# The biaxial strain in the (0001) plane at which TiMoN2 (P3m1) reaches a chosen mean nearest-neighbour distance

Using PBE in VASP, we calculate the mean nearest-neighbour distance of TiMoN2 (P3m1) at several values of the biaxial strain in the (0001) plane until it reaches 2.1681 Å, within 0.0010 Å. Here the available settings are -1.2, 0, +1.2 and +2.4 %, and results exist for no others.

At 0 %, the first run gives a value of 2.1519 Å. As the value we have is too low, we use the fact that stretching a crystal usually moves its atoms apart to decide where to go next. This points to +1.2 %, for which the calculation gives 2.1597 Å.

Drawing a straight line through the last two results, we expect the target near +2.5 %. We therefore run at +2.4 %, the closest available setting, and obtain 2.1676 Å. With this result inside the tolerance, the search is finished.